We determine the share of Zn replaced by Hg for which the lattice parameter c of ZnS (wurtzite) equals 6.96 Å within 0.03 Å, and we do so by running MACE-MPA-0 calculations in MACE. Our runs are limited to the settings 0, 25, 50, 75 and 100 %.

We begin with a run at 25 %, which gives 6.48 Å. We are below the target but cannot yet tell which way to go, so we run at 75 % as well. This gives 6.79 Å.

We are moving the right way but have not yet reached the target, so we continue to 100 % and obtain 6.96 Å. This meets the target of 6.96 Å within the tolerance, and the search finishes after three runs.